### Searching gallium-doped crystals that contain oxygen for a target change in volume per atom

Question: which of 12 gallium-doped crystals that contain oxygen reaches a change in volume per atom of 3.6 %, within 0.2 %? I answer it one calculation at a time, with PET-OMat-S in UPET. From previous calculations, the candidates have the following distances to the site's neighbours:

```
candidate  crystal structure                      defect  mean distance to neighbours (Å)
IrO2                P4_2/mnm  Ga-doped, cell of 24 atoms                             2.00
CdSO4                 Pmn2_1  Ga-doped, cell of 24 atoms                             2.29
LiTaO3                   R3c  Ga-doped, cell of 40 atoms                             2.06
Si3SnO8                 Immm  Ga-doped, cell of 48 atoms                             1.98
TiSiO4                 F-43m  Ga-doped, cell of 24 atoms                             1.82
CaSnO3                   R-3  Ga-doped, cell of 40 atoms                             2.07
Mg4TeO7                F-43m  Ga-doped, cell of 24 atoms                             1.87
SiGeN2O                   Cm  Ga-doped, cell of 30 atoms                             1.89
Hf2SiSnO8              I-4m2  Ga-doped, cell of 48 atoms                             1.85
CoRh2O4               spinel  Ga-doped, cell of 28 atoms                             1.93
SiO2                P4_12_12  Ga-doped, cell of 24 atoms                             1.83
YScSi2O7                  C2  Ga-doped, cell of 33 atoms                             1.84
```

Among gallium-doped crystals that contain oxygen, a larger distance to the site's neighbours has mostly gone with a smaller change in volume per atom in earlier results. This guides my choice. Starting with Ga-doped SiGeN2O: 2.4 %. Too low a result was obtained, and the next candidate, Ga-doped TiSiO4, was picked for its smaller distance to the site's neighbours of 1.82 Å. Its result is 4.4 %. Linear estimate: the target lies near a distance to the site's neighbours of 1.85 Å. The closest remaining candidate is Ga-doped Hf2SiSnO8 (1.85 Å), which gives 1.3 %. The last two results, joined by a straight line, point to a distance to the site's neighbours of about 1.83 Å. I pick Ga-doped SiO2, at 1.83 Å, and get 3.7 %. So this is the one, and I stop here.